This part of the data set records a search for the thickness of a film with (10-10) faces that brings the mean nearest-neighbour distance of Sn3Te2Se (P-3m1) to 2.8590 Å, to within 0.0040 Å, using calculations with PBEsol in the unnamed plane-wave code. The settings available for runs are 3.8, 7.6, 11.3 and 15.1 Å, and each run uses exactly one of them.

At 7.6 Å, the starting point, the calculation yields 2.8748 Å.

Being too high, this first value calls for a second run to find the direction. At 3.8 Å the result is 2.8573 Å.

This meets the target of 2.8590 Å within the tolerance, and the search stopped after two runs in total.